Calculations with PBEsol in VASP 6.6.1 are used to determine the biaxial strain in the (001) plane at which the mean nearest-neighbour distance of TiCd (P4/nmm) comes to 2.883 Å, within a tolerance of 0.002 Å. A run is possible at each of 0, +1, +2 and +3 %, and these are the only settings we can use.

At 0 %, the initial run gives a value of 2.835 Å.

The result up to this point is too low. It is known that stretching a crystal usually moves its atoms apart, so the setting has to be shifted accordingly, and with +2 % the calculation gives 2.867 Å.

The linear estimate based on the two most recent runs is about +3.0 %. Since +3 % is the nearest setting available, we calculate there and find 2.883 Å.

This lies within the tolerance of the target, so the search ends here.